## Finding the share of Sb replaced by As that gives InAlSb2 (P-4m2) a chosen density

Which share of Sb replaced by As gives InAlSb2 (P-4m2) a density of 4.745 g/cm³ within 0.010 g/cm³? Runs with PBE in VASP answer this. Only the settings 0, 25, 50, 75 and 100 % are available for runs.

At 75 %: 4.683 g/cm³. The result is too low, but a single run does not give the direction. At 50 %: 4.739 g/cm³. The search is complete after two runs, as this result lies within tolerance.